## A search over pressure for a given mean nearest-neighbour distance in NiSi2 (fluorite)

The question is at which pressure the mean nearest-neighbour distance of NiSi2 (fluorite) reaches 2.3008 Å, to within 0.0030 Å. We answer it by calculation with PBE in VASP. We should keep in mind that runs can only be made at the following settings: 0, 4, 8, 12 and 16 GPa.

At 0 GPa, the starting point, the result is 2.3569 Å. The value so far is too high. Since pressure usually brings the atoms closer together, the next setting should lie on the side this indicates, and so we take 8 GPa, which gives 2.3191 Å.

A straight line through the last two runs reaches the target at about 11.9 GPa. The nearest available setting is 12 GPa, and it gives 2.3028 Å. That meets the tolerance, and we can stop after three runs.